**Looking through crystals of four elements for the target density**

Goal: find which of 12 crystals of four elements has a density of 13.22 g/cm³, within 0.20 g/cm³. We calculate the density one candidate at a time with PBE in VASP.

The table below gives the mean atomic mass, known in advance, for each candidate.

```
candidate           mean atomic mass (u)
SrAl2SnO6 (P4/mmm)                    36
Mg2HfGeO6 (Cc)                        40
FeCo2WP2 (Pmc2_1)                     70
LuAlGa2S6 (R3)                        53
AlFeNiPt (F-43m)                      84
Ga2B2SbP3 (Fmm2)                      47
BaInNi2Ge (I4mm)                      88
NaPb2S6I (Fm-3m)                      76
Fe3CoNi4Pt4 (Pmm2)                   103
CaCo2CO (Fmmm)                        37
Nb3AlGa2N8 (Pm)                       40
Sc2GeTe3S (Imm2)                      82
```

Within crystals of four elements, earlier results show that a higher mean atomic mass mostly means a higher density. The search relies on this rule for these crystals only.

We start with SrAl2SnO6 and get 5.56 g/cm³.

Below target, so a higher mean atomic mass is next: Fe3CoNi4Pt4 (103 u) gives 13.29 g/cm³.

This is the crystal we want, and the search ends.